**C (R-3m): biaxial strain in the (0001) plane needed for a given maximum zone-centre phonon frequency without LO shift**

At which biaxial strain in the (0001) plane does the maximum zone-centre phonon frequency without LO shift of C (R-3m) reach 1728.3 cm⁻¹, within 10.0 cm⁻¹? LDA calculations in VASP answer this. The answer is limited to the computed settings, which are -2, -1, 0, +1 and +2 %.

The first run, at +1 %, gives 1550.6 cm⁻¹.

Too low so far. A second run at -1 % fixes the direction and gives 1668.7 cm⁻¹.

The last two results, joined by a straight line, point to about -2.0 %. At -2 %, the nearest setting, the result is 1730.5 cm⁻¹.

This value is close enough to 1728.3 cm⁻¹, so no further runs are needed. Total: three runs.